Which of the crystals that contain aluminium has the wanted density

This entry searches 11 crystals that contain aluminium for one with a density of 7.47 g/cm³, within 0.20 g/cm³. Candidates are calculated one by one with PBEsol in VASP 6.6.1.

The mean atomic mass is known for all candidates and is given here.

| candidate | structure | mean atomic mass (u) |
|---|---|---|
| Ti3AlNi4 | Im-3m | 51 |
| Al3In2AsP4 | Imm2 | 51 |
| TiAlCoIr | P4mm | 82 |
| AlRu | WC type | 64 |
| Al2CoRu | I4/mmm | 53 |
| YAl4 | Imma | 39 |
| AlAs | R-3m | 51 |
| Al3NiAg3 | Cm | 66 |
| YAlGa2N4 | P-42m | 39 |
| AlCoAg | P3m1 | 65 |
| Al8Ga2Sb5AsP4 | C2 | 58 |

Trend for crystals that contain aluminium: higher mean atomic mass, mostly higher density. Used to guide the search. Run 1 is Al8Ga2Sb5AsP4. Its density comes out as 3.90 g/cm³. That is too low. So the next candidate has a higher mean atomic mass: Al3NiAg3, with 66 u. It gives 7.39 g/cm³. This is the one that was looked for, with the target of 7.47 g/cm³ met.